This search looks for the biaxial strain in the (0001) plane at which the strain normal to the plane of TiSn3TeS7 (R3m) comes to 0.71 %, within 0.09 %, using PBE in VASP 6.6.1. Our setup supports runs at -1.5, -0.75, +0.75 and +1.5 % only.

The first run, at +0.75 %, gives -0.46 %. The current result is too low, and a crystal that is stretched in a plane usually gets thinner across it. The next run therefore uses -0.75 % and yields 0.45 %.

A straight line through the two latest results meets the target near -1.18 %, so the next run uses -1.5 % and returns 0.90 %. Both neighbouring settings, -1.5 % and -0.75 %, miss the tolerance, although their results lie on either side of the target of 0.71 %. Of the two, -1.5 % is closer, with 0.90 %. A linear estimate puts the target at about -1.18 %.

For reference, the following table lists the runs described above in chronological order.

| strain (%) | normal strain (%) |
|---|---|
| 0.75 | -0.46 |
| -0.75 | 0.45 |
| -1.5 | 0.90 |